### Density of ZnCd4O5 (R-3m) as a function of biaxial strain in the (0001) plane

For ZnCd4O5 (R-3m), the density depends on the biaxial strain in the (0001) plane. This search finds the biaxial strain in the (0001) plane that gives a density of 8.088 g/cm³, within 0.009 g/cm³. The calculations are done with LDA in CP2K 2026.2. Runs are possible only at the following settings: -0.8, 0, +0.8 and +1.6 %.

At 0 %, the first run gives 8.207 g/cm³.
The current value is too high. It is known that stretching a crystal usually lowers its density. The search therefore moves to +0.8 %, which gives 8.148 g/cm³.
A straight line through the last two runs reaches the target at about +1.61 %. The nearest available setting is +1.6 %. The run at +1.6 % gives 8.091 g/cm³.
This value lies within the tolerance. The search is complete after three runs.